Which strain along [0001] under uniaxial stress gives Zn3CdTe4 (P3m1) a volume per atom of 29.831 Å³ within 0.010 Å³? Calculations with Stillinger-Weber in LAMMPS answer this. No settings other than 0, +0.5, +1 and +1.5 % can be run.

We start at 0 % and obtain 29.692 Å³. The search moves to +0.5 %, because the value is too low and stretching a crystal usually gives it more volume. The result there is 29.761 Å³.

The last two runs, joined by a straight line, point to about +1.01 %. At +1 %, the nearest setting available, the result is 29.828 Å³. That matches the target of 29.831 Å³ within the tolerance, and the search stops here.

Below is a list of all runs, from first to last.

\begin{tabular}{lr}
\hline
strain (\%) & volume per atom (Å³) \\
\hline
0 & 29.692 \\
0.5 & 29.761 \\
1 & 29.828 \\
\hline
\end{tabular}